### Finding the biaxial strain in the (10-10) plane that gives ZnCd2Te2Se (P3m1) a target density

The question here is at which biaxial strain in the (10-10) plane the density of ZnCd2Te2Se (P3m1) reaches 5.783 g/cm³, within 0.009 g/cm³, and we answer it with PET-OMAD-S calculations in UPET. Because runs can only be done at -1.6, -0.8, 0, +0.8 and +1.6 %, the question has to be settled at one of these settings.

A first run at +1.6 % comes out at 5.652 g/cm³. Our current value is too low. Physics points the way here: stretching a crystal usually lowers its density. Following that, we moved to 0 % and obtained 5.742 g/cm³.

A straight line through the last two runs reaches the target at about -0.73 %. The nearest available setting is -0.8 %, and it gives 5.787 g/cm³. This lies within the tolerance of the target, so the search ends here, after three runs.

Taken together, the calculations above make up the following sequence of runs.

\begin{tabular}{lr}
\hline
strain (\%) & density (g/cm³) \\
\hline
1.6 & 5.652 \\
0 & 5.742 \\
-0.8 & 5.787 \\
\hline
\end{tabular}